We want to find, among 12 crystals that contain silver, one whose mean nearest-neighbour distance is 2.737 Å to within 0.020 Å. Each candidate is calculated in turn with r2SCAN in the unnamed code. For each candidate, the mean atomic mass is known in advance, as listed here.

\begin{tabular}{lr}
\hline
candidate & mean atomic mass (u) \\
\hline
CuAg2Sn (Pmn2\_1) & 99.50 \\
GaAgO2 (P6\_3/mmc) & 52.40 \\
VAg3Te4 (P-43m) & 110.62 \\
LiTa2AgSe6 (R3) & 95.05 \\
Co3NiCu8Ag4 (P3m1) & 73.46 \\
AgAuPdSn2 (P3m1) & 129.74 \\
SrAg5 (P6/mmm) & 104.50 \\
Ga2CuAgTe2SeS (P1) & 84.64 \\
KMnAgCl6 (P312) & 46.07 \\
LuAgSeS (I4\_1md) & 98.47 \\
AgSn (R-3m) & 113.29 \\
AgAuSn (I4/mmm) & 141.18 \\
\hline
\end{tabular}

Earlier results help here. Among crystals that contain silver, those whose mean atomic mass is higher mostly have a mean nearest-neighbour distance that is larger, and this guides the choice.

1. We begin with AgAuSn, which gives 2.788 Å.
2. Since the result is too high, we move to AgAuPdSn2, whose mean atomic mass of 129.74 u is lower. Its result is 2.748 Å.

The result agrees with 2.737 Å within the tolerance, so this is the crystal that was sought.